Search among crystals of space group R3m for a given effective electron mass

Which of 12 crystals of space group R3m has an effective electron mass of 0.29 mₑ, within 0.01 mₑ? The effective electron mass is calculated with LDA in SIESTA, one candidate at a time. Before these calculations, each structure was relaxed with PBE.

Candidates and their minimum direct gap, known from earlier calculations:

| candidate | minimum direct gap (eV) |
|---|---|
| Mg5SeS4 | 2.61 |
| Zn3Cd2SeS4 | 1.18 |
| Si6SnC7 | 2.33 |
| Al2AsP | 2.01 |
| AlGaSbP | 0.30 |
| Al5As2P3 | 2.02 |
| Al3Ga2As5 | 0.80 |
| AlGa3InP5 | 1.05 |
| MgZn4S5 | 2.14 |
| Al2In3P5 | 1.15 |
| Mg2Zn2CdO5 | 0.65 |
| AlGa3InN5 | 0.91 |

Earlier results for crystals of space group R3m show that those with a larger minimum direct gap mostly have a larger effective electron mass. This guides the choice here. For Al5As2P3, the first candidate, the result is 0.33 mₑ. Too high. Next comes Al2AsP, with a smaller minimum direct gap of 2.01 eV, giving 0.32 mₑ. Above the target. A smaller minimum direct gap is tried with Zn3Cd2SeS4 (1.18 eV), which gives 0.12 mₑ. No match found. The expected minimum direct gap runs from 1.18 eV to 2.01 eV, based on the results so far and the search rule. No untried candidate lies in this interval. The nearest result was that of Al2AsP, at 0.32 mₑ.